We look among 9 films with (11-20) faces for one with an electron affinity of 2.793 eV, within 0.070 eV. The candidates are calculated one after the other with r2SCAN, using VASP. Before these calculations, the structures were relaxed with PBEsol. Earlier calculations give the band gap for every candidate, as set out in the following table.

```
candidate,crystal structure,film,band gap (eV)
Hg5Se4S(11-20),R3m,4.3 Å,1.403
CoAgO2(11-20),R-3m,8.5 Å,0.507
K4ZnAs2(11-20),R-3m,14.2 Å,0.753
Al2SbP(11-20),R3m,4.1 Å,2.131
MnTe(11-20),wurtzite,6.6 Å,0.702
Ga2SbAs(11-20),R3m,6.3 Å,0.162
Mg3Te2S(11-20),P3m1,4.4 Å,3.198
Ga5SbAs4(11-20),R3m,8.1 Å,1.110
Si4GeC(11-20),P3m1,3.6 Å,0.655
```

Within films with (11-20) faces, earlier calculations suggest that a larger band gap usually comes with a smaller electron affinity. That tendency guides which candidate is tried next.

Starting with Hg5Se4S(11-20), we obtain an electron affinity of 4.134 eV.

The result is above the target. We therefore move to a larger band gap and take Mg3Te2S(11-20) (3.198 eV), which gives 2.813 eV.

Since this agrees with 2.793 eV, the crystal sought has been found, after two runs.